Among 16 aluminium-doped crystals that contain oxygen, a crystal with a change in volume per atom of -1.49 %, within 0.20 %, was sought. Candidates were calculated one after another with PBEsol in Quantum ESPRESSO.

Earlier calculations had already given the distance to the site's neighbours of every candidate. These values were as follows.

| candidate | crystal structure | defect | mean distance to neighbours (Å) |
|---|---|---|---|
| Zn2GeSnO6 | R3 | Al-doped, cell of 40 atoms | 1.8845 |
| SiGeO4 | I4_1md | Al-doped, cell of 36 atoms | 1.8764 |
| InGaZnO4 | R3m | Al-doped, cell of 28 atoms | 1.8257 |
| In2CdO4 | spinel | Al-doped, cell of 28 atoms | 1.8644 |
| MgZn2O3 | P-3m1 | Al-doped, +3% biaxial strain in the (0001) plane, cell of 24 atoms | 1.9897 |
| HfSi2SnO8 | I-4m2 | Al-doped, cell of 36 atoms | 1.7466 |
| SiCO4 | P1 | Al-doped, cell of 24 atoms | 1.7492 |
| MgZn7O8 | P3m1 | Al-doped, cell of 48 atoms | 1.8071 |
| IrRuO4 | P-42_1m | Al-doped, cell of 24 atoms | 1.9130 |
| ZnBe3O4 | I-42m | Al-doped, +0.5% biaxial strain in the (001) plane, cell of 40 atoms | 1.7792 |
| Y2Si2O7 | C2/m | Al-doped, cell of 33 atoms | 1.7542 |
| ZnSiO3 | R32 | Al-doped, cell of 40 atoms | 1.9194 |
| Li2SiO3 | Cmc2_1 | Al-doped, cell of 36 atoms | 1.7601 |
| ZrHfSi2O8 | I-4m2 | Al-doped, cell of 36 atoms | 1.7332 |
| CdO | rock salt | Al-doped, cell of 32 atoms | 2.0020 |
| GeO2 | P4_2/mnm | Al-doped, cell of 24 atoms | 1.8974 |

Among aluminium-doped crystals that contain oxygen, a larger distance to the site's neighbours had mostly gone with a smaller change in volume per atom in earlier results, and the candidates were chosen accordingly.

1. The first candidate was Al-doped ZnBe3O4, with a change in volume per atom of 2.75 %.
2. The value lay above the target. Al-doped MgZn2O3, with a larger distance to the site's neighbours of 1.9897 Å, was calculated next and gave 1.06 %.
3. Since the value was above the target, the search moved to a larger distance to the site's neighbours with Al-doped CdO, at 2.0020 Å, which gave -1.61 %.

With this result, the crystal that had been sought was found after three runs.